Searching phosphorus-doped crystals for a chosen maximum gap near the Fermi level

Using r2SCAN in GPAW 26.7.0, we calculate the maximum gap near the Fermi level of 10 phosphorus-doped crystals one at a time until one reaches 0.79 eV, within 0.03 eV. Earlier calculations provide the change in volume per atom for all of the candidates, summarised in the table that follows.

\begin{tabular}{lrrr}
\hline
candidate & crystal structure & defect & change in volume (\%) \\
\hline
Be2C & antifluorite & P-doped, cell of 24 atoms & 8.35 \\
SiC & P6\_3mc & P-doped, cell of 32 atoms & 3.84 \\
Si4Ge & Cm & P-doped, cell of 30 atoms & -0.70 \\
Si6GeC5 & P31m & P-doped, cell of 36 atoms & 0.23 \\
ZnO & zinc blende & P-doped, cell of 32 atoms & 3.52 \\
GaAlN2 & R3m & P-doped, cell of 28 atoms & 4.76 \\
SiGe9 & I-4 & P-doped, cell of 40 atoms & 1.03 \\
CdCu2SnS4 & I-42m & P-doped, cell of 32 atoms & 0.11 \\
Si11Ge & Pmm2 & P-doped, cell of 24 atoms & -1.05 \\
TiSn3S8 & R-3m & P-doped, cell of 24 atoms & 1.68 \\
\hline
\end{tabular}

The choice of candidates is guided by earlier results for phosphorus-doped crystals, in which a larger change in volume per atom usually came with a larger maximum gap near the Fermi level.

For P-doped GaAlN2, the first candidate, the calculated maximum gap near the Fermi level is 2.70 eV.

Being above the target, this result leads us to P-doped Si11Ge, which has a smaller change in volume per atom of −1.05 %. The calculation returns 0.55 eV.

A straight line through the last two results puts the target at a change in volume per atom of about −0.40 %. Among the remaining candidates, P-doped Si4Ge comes nearest, at −0.70 %, and it gives 0.81 eV.

That crystal meets the target within the tolerance, so the search concludes here, having taken three runs.